## Mean nearest-neighbour distance of GaAlN2 (Pmn2_1) as a function of strain along [100] under uniaxial stress

We determine, with PET-OMat-S in UPET, the strain along [100] under uniaxial stress at which GaAlN2 (Pmn2_1) attains a mean nearest-neighbour distance of 1.906 Å to within 0.001 Å. The accessible settings are restricted to -2.4, -1.2, 0, +1.2 and +2.4 %.

A first calculation at −1.2 % yields 1.910 Å. With the value too high, the next step follows from physics: stretching a crystal usually moves its atoms apart. Hence −2.4 %, giving 1.906 Å. This is within tolerance, and the search ends.